At which pressure does the lattice parameter a of MgTe (wurtzite) reach 4.43 Å, within 0.01 Å? Calculations with PBEsol in VASP 6.6.1 are used to answer this. Calculations are available at 0, 1, 2, 3 and 4 GPa and at no other settings.

We begin at 0 GPa, where the calculation yields 4.56 Å. So far the result is too high. It is known that pressure usually shortens the lattice parameters, and this points the search toward 1 GPa. The value there is 4.52 Å.

Fitting a straight line to the last two runs gives an estimate of about 3.2 GPa for the target. With 3 GPa as the nearest available setting, the result is 4.46 Å. According to a straight line through the two most recent results, the target lies at about 4.0 GPa. Since the nearest setting available is 4 GPa, the next run is made there and gives 4.43 Å. With this result inside the tolerance, the search stops here, having taken four runs.